Calculations with PBEsol in Quantum ESPRESSO are used to find the biaxial strain in the (001) plane at which the volume per atom of Si3GeSn2N8 (Pm) matches 12.57 Å³, with a tolerance of 0.02 Å³. Runs were possible at 0, +0.75, +1.5 and +2.25 % only, and the discussion below is confined to these settings.

The first calculation, at 0 %, gives 12.44 Å³. At +0.75 %, the calculation gives 12.56 Å³. This setting was selected because the preceding value was too low and because stretching a crystal usually gives it more volume. The result agrees with the target of 12.57 Å³ to within the tolerance, so no further runs are required.